Which of 9 crystals that contain lead has an effective electron mass of 0.164 mₑ, within 0.020 mₑ? Calculations with PBEsol in VASP 6.6.1 are run for one candidate at a time. The starting point is the band gap of each candidate, taken from earlier calculations. The table lists them.

```
candidate	band gap (eV)
ZrPb2O4 (I4/mmm)	1.811
SrHf2PbO6 (P4_2/mcm)	3.242
SrPb2P2O8 (R-3m)	3.945
WPb2O5 (C2/m)	2.826
CaPbTe2 (R-3m)	1.396
Rb2PbSeSO6 (R-3m)	3.091
MgPbSe2 (P6_3mc)	1.182
Pb5Te2Se3 (R-3m)	0.369
CdPb3Te2Se2 (P2_1/m)	0.364
```

Earlier work on crystals that contain lead links the band gap to the effective electron mass. Where the band gap is larger, the effective electron mass is mostly larger as well. This guides the selection.

SrPb2P2O8 is calculated first. The result is 0.596 mₑ. Too high a value calls for a smaller band gap. The candidate ZrPb2O4, with 1.811 eV, is calculated next and gives 0.380 mₑ. Since the result is too high, a candidate with a smaller band gap is chosen. MgPbSe2 has a band gap of 1.182 eV and gives 0.662 mₑ. Contrary to the expected trend, MgPbSe2 takes the value further from the target. This shows that the band gap is not the only factor. The search continues. Since the result is too high, a candidate with a smaller band gap is chosen. CdPb3Te2Se2 has a band gap of 0.364 eV and gives 0.153 mₑ. It meets the target of 0.164 mₑ within the tolerance. The search ends after four runs.